Looking through crystals that contain selenium for a target density

To find, among 11 crystals that contain selenium, the one with a density of 3.21 g/cm³, within 0.20 g/cm³, I calculated the candidates one by one using PBE in VASP 6.6.1. I started from the known mean atomic mass of each candidate, listed in the table below.

```
candidate  structure  mean atomic mass (u)
Be3TeSe2        Cmmm                 52.10
TiPdSe2         P3m1                 78.06
Dy3Be2Se      P4/mmm                 97.42
Zr2TeSe         Pmmm                 97.25
SbSe5            R3m                 86.10
Cd4Se         P6/mmm                105.72
ZnBe3Se4        Amm2                 51.04
HgSe4          P-43m                103.29
Pb3TeSe2      I4/mmm                151.19
Be4Se3         P-42m                 38.99
GeSe5          P-6m2                 77.91
```

The choice was guided by earlier results for crystals that contain selenium, where those with a higher mean atomic mass mostly also have a higher density.

1. To begin with I took Zr2TeSe, which gave 5.50 g/cm³.
2. This was too high, which called for a lower mean atomic mass. I chose Be3TeSe2 at 52.10 u, and the result was 5.13 g/cm³.
3. Being too high, the result pointed to a crystal with a lower mean atomic mass. That was Be4Se3, at 38.99 u, with a result of 3.17 g/cm³.

That matches 3.21 g/cm³, so this crystal is the one the search was after.